### Finding the biaxial strain in the (0001) plane that gives NbSeS (R3m) a chosen density of states near the Fermi level

The aim here is a density of states near the Fermi level of 0.865 states/eV per atom for NbSeS (R3m), to within 0.004 states/eV per atom, by adjusting the biaxial strain in the (0001) plane. Each trial is a calculation with PBE+D3(BJ) in VASP 6.6.1. It helps to keep in mind that the calculations cover just -1.6, -0.8, 0, +0.8 and +1.6 %, and nothing beyond these settings.

The first run, at 0 %, gives 0.886 states/eV per atom. That is too high, and a single run does not show which way to move, so a second run is made at +0.8 %. It gives 0.911 states/eV per atom.

If the result changed in a straight line, the target would lie at about −0.67 %. The run at −0.8 %, the nearest available setting, gives 0.865 states/eV per atom. This is close enough to the target of 0.865 states/eV per atom, so the search stops after three runs.